Finding the biaxial strain in the (001) plane that gives AlCu2BS4 (I-4) a set band gap

VASP calculations with SCAN guide the search. The target is a band gap of 2.229 eV for AlCu2BS4 (I-4), within 0.007 eV. We vary the biaxial strain in the (001) plane. The crystal structures come from an earlier relaxation with HSE06. The runs exist for -0.8, 0, +0.8 and +1.6 %, and for no other settings.

At 0 % the calculation gives 2.171 eV.
Too low. To find the direction we need a second point. At -0.8 % the result is 2.227 eV.
We are within the tolerance now, and the search stops after two runs.